Which strain along [001] under uniaxial stress gives the wanted density for HfTiO4 (Pc)

The density of HfTiO4 (Pc) should come to 7.50 g/cm³, within 0.01 g/cm³. I searched for the strain along [001] under uniaxial stress that does this, using r2SCAN in VASP. Keep in mind that the settings are limited to -1.5, -0.75, 0, +0.75 and +1.5 %.

I began with a run at -0.75 %. It came out at 7.55 g/cm³. We are too high at this point. It is known that stretching a crystal usually lowers its density. That points to 0 %, which gives 7.53 g/cm³. The value moved the right way but didn't get there. So I pushed on to +1.5 %, which gave 7.47 g/cm³. Drawing a straight line through the last two points gives about +0.75 %. The closest I could run was +0.75 %, which gave 7.50 g/cm³. This lies within the tolerance of the target. The search took four runs.